Screening crystals that contain iridium for a specified density of states near the Fermi level

The aim here is to identify, among 12 crystals that contain iridium, a crystal whose density of states near the Fermi level equals 0.400 states/eV per atom within 0.030 states/eV per atom. Candidates are calculated one after another with LDA in GPAW.

For each candidate, the mean atomic mass is already available and is listed below.

```
candidate      structure  mean atomic mass (u)
VIr3          Cu3Au type                156.90
Al3NiPtIr           P4mm                 87.82
SrIr2        cubic Laves                157.35
Ta7Ir               Pm-3                182.36
PdIr3Si3Ge            Pm                105.00
CoIrSiGe          Pmn2_1                 87.97
NbCoNiIr            Pmmm                100.69
Al2Ir       antifluorite                 82.06
IrW                 Pmma                188.03
NbIr                Pmma                142.56
MnCoIrGe           F-43m                 94.68
IrRu           CsCl type                146.64
```

In earlier results for crystals that contain iridium, the mean atomic mass and the density of states near the Fermi level mostly rise together, those with a higher mean atomic mass having a higher density of states near the Fermi level. This serves as a guide to the choice.

CoIrSiGe is calculated first and gives 0.654 states/eV per atom.

Since the value exceeds the target, the next candidate should have a lower mean atomic mass. The choice falls on Al2Ir (82.06 u), which gives 0.414 states/eV per atom.

Accordingly, this is the crystal that was looked for, and no further candidates need be examined.